## A target band gap among crystals that contain oxygen

Here we search 9 crystals that contain oxygen for one whose band gap comes to 7.16 eV within 0.20 eV. Calculations with GLLB-SC in GPAW 26.7.0 are run for one candidate at a time. Before these calculations, the structures had been relaxed with another method, HSE06.

The table below gives the known mean atomic mass of each candidate.

| candidate | structure | mean atomic mass (u) |
|---|---|---|
| BiO2 | C2/c | 80 |
| WO3 | ReO3 type | 58 |
| Ca2SiO4 | I4/mmm | 25 |
| ScVO4 | I4_1/amd | 27 |
| BaO | rock salt | 77 |
| BaSnO3 | cubic perovskite | 61 |
| ZrTiO4 | I-4m2 | 34 |
| Li2O | Pnma | 10 |
| BaTiO3 | R3m | 47 |

To choose among the candidates, we relied on a trend seen in earlier results for crystals that contain oxygen: a higher mean atomic mass mostly goes with a smaller band gap.

Our first choice is BiO2, with a calculated band gap of 2.63 eV. Since we are below the target, we look for a lower mean atomic mass. For ZrTiO4 it is 34 u, and the result is 4.47 eV. The result is below the target. Following the rule of thumb, we turn to a lower mean atomic mass and try Ca2SiO4 (25 u), which gives 8.06 eV. The last two results define a straight line, which meets the target at a mean atomic mass of about 27 u. Of the remaining candidates, ScVO4 with 27 u is nearest to this, and it gives 4.65 eV. After four runs, the search ends without a match. The results so far and the rule that guided the search indicate that the crystal we want should have a mean atomic mass between 25 u and 27 u. None of the candidates left untried falls in that range, however. The closest result came from Ca2SiO4, at 8.06 eV.